**Matching a target surface energy within a set of films with (11-20) faces**

Among 10 films with (11-20) faces, one with a surface energy of 1.39 J/m², within 0.10 J/m², was searched for by calculating candidates one by one with r2SCAN in the unnamed plane-wave code.

Values of the mean nearest-neighbour distance from earlier calculations are available for all candidates and are collected in the table below.

```json
[
  {"candidate": "TiNb3C2N2(11-20)", "crystal structure": "P-6m2", "film": "6.1 Å", "mean nearest-neighbour distance (Å)": 2.051},
  {"candidate": "In2S3(11-20)", "crystal structure": "R-3c", "film": "9.9 Å", "mean nearest-neighbour distance (Å)": 2.526},
  {"candidate": "TiTaAlC(11-20)", "crystal structure": "P-3m1", "film": "4.6 Å", "mean nearest-neighbour distance (Å)": 2.231},
  {"candidate": "ZnGeN2(11-20)", "crystal structure": "R3m", "film": "6.4 Å", "mean nearest-neighbour distance (Å)": 1.834},
  {"candidate": "AlP(11-20)", "crystal structure": "wurtzite", "film": "13.5 Å", "mean nearest-neighbour distance (Å)": 2.341},
  {"candidate": "CoAs2O6(11-20)", "crystal structure": "P-31m", "film": "7.2 Å", "mean nearest-neighbour distance (Å)": 1.801},
  {"candidate": "ScInCdO4(11-20)", "crystal structure": "R3m", "film": "5.2 Å", "mean nearest-neighbour distance (Å)": 2.043},
  {"candidate": "BeCdHgSe3(11-20)", "crystal structure": "P3m1", "film": "8.1 Å", "mean nearest-neighbour distance (Å)": 2.407},
  {"candidate": "Ca2BrCl3(11-20)", "crystal structure": "P-6m2", "film": "7.1 Å", "mean nearest-neighbour distance (Å)": 2.659},
  {"candidate": "In4CdSb4S(11-20)", "crystal structure": "R3m", "film": "6.8 Å", "mean nearest-neighbour distance (Å)": 2.724}
]
```

The choice of the next candidate was based on earlier results for films with (11-20) faces, in which a larger mean nearest-neighbour distance mostly accompanies a lower surface energy.

We began with ScInCdO4(11-20), whose surface energy comes out as 1.22 J/m². Being too low, the value calls for a smaller mean nearest-neighbour distance. For ZnGeN2(11-20), with 1.834 Å, the result is 1.33 J/m². This crystal is therefore the one sought, and the search ended after two runs.